Searching crystals of space group P2 for a target formation energy

We want to find, among 9 crystals of space group P2, one with a formation energy of −2.08 eV/atom, give or take 0.06 eV/atom. Candidates are calculated one after another with PBE in CP2K. From previous calculations, the volume per atom of each candidate is as follows.

| candidate | volume per atom (Å³) |
|---|---|
| HfSiGeS6 | 32.4 |
| AlCuW2O8 | 10.7 |
| HfTiTaNbN4 | 10.7 |
| ZrHfTi2Si4Ge4 | 16.4 |
| ZrTaMoSi6 | 14.9 |
| Sc2TaNbO8 | 11.9 |
| InCuW2O8 | 12.1 |
| SiGeO4 | 13.5 |
| GaCuW2O8 | 11.1 |

For crystals of space group P2, previous results suggest that the formation energy is usually higher when the volume per atom is larger. This steers the search.

The search begins with Sc2TaNbO8, giving −3.16 eV/atom. The value falls short of the target, which points to a larger volume per atom. The next candidate is ZrHfTi2Si4Ge4, with 16.4 Å³, giving −0.46 eV/atom. The last two results, taken on a straight line, reach the target at a volume per atom of approximately 13.7 Å³. The candidate closest to this value is SiGeO4 (13.5 Å³), for which the result is −2.08 eV/atom. This is the crystal we were looking for, so the search ends here.